Matching an ionisation energy specification within films that contain gallium

Question: which of 13 films that contain gallium has an ionisation energy of 5.090 eV, within 0.050 eV? The ionisation energy is calculated for one candidate at a time with r2SCAN in GPAW 26.7.0. Earlier calculations give the band gap for every candidate, as listed below.

| candidate | crystal structure | film | band gap (eV) |
|---|---|---|---|
| Ga2InSb3(100) | I-4m2 | 4.4 Å | 0.96 |
| Ga3AlAs4(11-20) | P3m1 | 6.0 Å | 1.19 |
| Al2GaSb2As(100) | Imm2 | 8.6 Å | 1.19 |
| GaTlSe2(100) | I4/mcm | 8.0 Å | 1.17 |
| Ga2BAs3(11-20) | P3m1 | 5.8 Å | 0.28 |
| GaAlAs2(010) | Cm | 8.0 Å | 1.94 |
| GaSb(10-10) | wurtzite | 7.5 Å | 0.78 |
| Ga4Sb3As(010) | Cm | 10.6 Å | 0.80 |
| Ga2SbAs(11-20) | P3m1 | 6.2 Å | 0.72 |
| AgGaS2(110) | I-42d | 4.1 Å | 2.91 |
| GaCuSe2(110) | I-42d | 4.0 Å | 2.31 |
| Al4GaSb5(100) | Imm2 | 8.7 Å | 1.02 |
| GaInTe2(11-20) | R-3m | 4.3 Å | 0.80 |

Guided by earlier results for films that contain gallium, where a larger band gap mostly came with a higher ionisation energy, the search picks candidates accordingly.

First up is AgGaS2(110), at 6.534 eV.

That is too high, so a crystal with a smaller band gap is next: Ga4Sb3As(010), with a band gap of 0.80 eV. It gives 4.837 eV.

The next choice follows a straight line through the last two results, which reaches the target at a band gap near 1.11 eV. Nearest remaining is GaTlSe2(100) (1.17 eV), with 6.096 eV.

With the result too high, the search moves to Ga2InSb3(100), whose band gap is 0.96 eV, a smaller value. It yields 4.955 eV.

Drawing a straight line through the last two points places the target near a band gap of 0.98 eV. Al4GaSb5(100) (1.02 eV) is nearest among those left and gives 5.064 eV.

Target of 5.090 eV met. This crystal is the one the search was after.